This search asks which of 10 chlorine-doped crystals reaches a change in volume per atom of 5.9 %, within 0.2 %. We use MACE-MPA-0 in MACE and calculate one candidate at a time.

Earlier calculations already give the distance to the site's neighbours of each candidate, as listed in the following table.

```
candidate    crystal structure                                                               defect  mean distance to neighbours (Å)
AlN                   wurtzite                                           Cl-doped, cell of 72 atoms                           2.3142
Zn3CdSeS3                   Cm  Cl-doped, +1.6% biaxial strain in the (001) plane, cell of 32 atoms                           2.6987
TiO2                  P4_2/mnm                                           Cl-doped, cell of 24 atoms                           2.4016
In2Ag2Se3S                  C2                                           Cl-doped, cell of 32 atoms                           3.0248
SrTiO3                  I4/mcm                                           Cl-doped, cell of 40 atoms                           2.3107
LiNbO3                     R3c                                           Cl-doped, cell of 40 atoms                           2.4422
Co2B                    I4/mcm                                           Cl-doped, cell of 24 atoms                           2.3058
Pb3SeS2                 I4/mmm                                           Cl-doped, cell of 30 atoms                           3.1510
Ga2TeS2                 I4_1md                                           Cl-doped, cell of 30 atoms                           2.6101
Cd3Hg3Se4S2               P3m1                                           Cl-doped, cell of 36 atoms                           3.0106
```

A useful guide here comes from earlier results for chlorine-doped crystals. In these, a larger distance to the site's neighbours is mostly found together with a smaller change in volume per atom, and we chose candidates accordingly. Our first choice is Cl-doped AlN, with a calculated change in volume per atom of 2.2 %. That lies below the target, so we move to Cl-doped Co2B, which has a smaller distance to the site's neighbours of 2.3058 Å. The calculation gives 5.9 %. With this result the crystal meets the requirement, and the search stops.